The aim was a lattice parameter a of 7.400 Å for Si5Sn2C (Cmm2), to within 0.006 Å, by adjusting the pressure. The calculations used LDA in VASP. Calculations can only be run at the following settings: 0, 1, 2, 3 and 4 GPa.

At 0 GPa, the calculation gives 7.513 Å. Because pressure usually shortens the lattice parameters, and the current value is too high, the appropriate next step is 2 GPa. The run there gives 7.455 Å. Linearly, the target would be reached at about 3.9 GPa. The nearest setting available is 4 GPa, and it yields 7.402 Å. This lies within the tolerance, so the search ends here.